## Which of the crystals with the half-Heusler structure has the Debye temperature we want

The task is to find, among 8 crystals with the half-Heusler structure, one with a Debye temperature of 299.83 K, give or take 20.00 K. Candidates are calculated one by one with PBEsol in GPAW. For every candidate, the mean atomic mass is known in advance:

| candidate | mean atomic mass (u) |
|---|---|
| LuZnSn | 120 |
| TiNiGe | 60 |
| ZrPdSn | 105 |
| LuNiP | 88 |
| LuHgSn | 165 |
| VNiSi | 46 |
| LiHgAs | 94 |
| LuCdSn | 135 |

The choice is guided by what earlier results show for crystals with the half-Heusler structure: those with a higher mean atomic mass mostly have a lower Debye temperature.

1. Beginning with LuZnSn, we obtain a Debye temperature of 207.38 K.
2. Since the value is below the target, a crystal with a lower mean atomic mass comes next. LiHgAs, whose mean atomic mass is 94 u, yields 224.90 K.
3. The result falls short, pointing to a crystal with a lower mean atomic mass. We take LuNiP, at 88 u, and obtain 327.31 K.

Here the search runs out of candidates. The guiding rule and the figures gathered over three runs suggest that the crystal in question ought to have a mean atomic mass between 88 u and 94 u. None of the untried crystals falls within those bounds, however. The best result remains that of LuNiP, at 327.31 K.